We determine the biaxial strain in the (0001) plane for which the volume per atom of PtBi2 (P31m) comes to 26.64 Å³, within 0.04 Å³, by a sequence of calculations with PBE in VASP. At settings other than -3, -2, -1 and 0 %, no runs could be done.

At 0 %, the first calculation yields 27.10 Å³.

The current result is too high, and stretching a crystal usually gives it more volume. This fixes the side on which the next setting is chosen. At −1 % the calculation gives 26.91 Å³.

A straight line through the last two runs reaches the target at about −2.4 %. The nearest available setting is −2 %, which gives 26.73 Å³.

The direction was correct, the step too small. Continuing to −3 % gives 26.53 Å³.

The target of 26.64 Å³ falls between the results for −3 % and −2 %, two adjacent settings, and outside the tolerance of both. The result for −2 %, 26.73 Å³, is the closer. Connecting the two results by a straight line gives about −2.5 % as the point where the target is reached.